The aim is to find, among 14 crystals that contain cobalt, one whose formation energy is −0.71 eV/atom within 0.06 eV/atom. Candidates are done one at a time, with PBE in Quantum ESPRESSO 7.5. The candidates and their mean nearest-neighbour distances from earlier calculations are listed in the table.

\begin{tabular}{lrr}
\hline
candidate & structure & mean nearest-neighbour distance (Å) \\
\hline
Al2Co2Ag & I4/mmm & 2.54 \\
Co2Au & I4/mmm & 2.51 \\
TiCo2 & cubic Laves & 2.49 \\
TiNb3Co8 & P-4m2 & 2.50 \\
FeCo2Ge & Heusler & 2.49 \\
CoCu & P-3m1 & 2.47 \\
Sc2CoSiN4 & P-6m2 & 1.94 \\
Ba2MnCoO6 & P4/mmm & 2.10 \\
CdCo2O3 & C2/m & 2.12 \\
TiFeCo2 & Heusler & 2.52 \\
AlCoCuPt & P4mm & 2.51 \\
LiCoO2 & P6\_3mc & 1.97 \\
MnCoTeSe & P3m1 & 2.59 \\
CoPd3 & Cu3Au type & 2.74 \\
\hline
\end{tabular}

Earlier results for crystals that contain cobalt show that a larger mean nearest-neighbour distance mostly goes with a higher formation energy. This guides the choice among the candidates.

1. The first calculation, for TiCo2, gives −0.28 eV/atom.
2. The result lies above the target. Next is CoCu, with a smaller mean nearest-neighbour distance of 2.47 Å. It gives 0.06 eV/atom.
3. This is a step away from the target, contrary to the rule of thumb. The mean nearest-neighbour distance of CoCu did not predict it well. The search continues. To bring the value down, the search moves to a smaller mean nearest-neighbour distance and takes CdCo2O3 (2.12 Å), which gives −0.67 eV/atom.

This is the crystal sought. The search took three runs.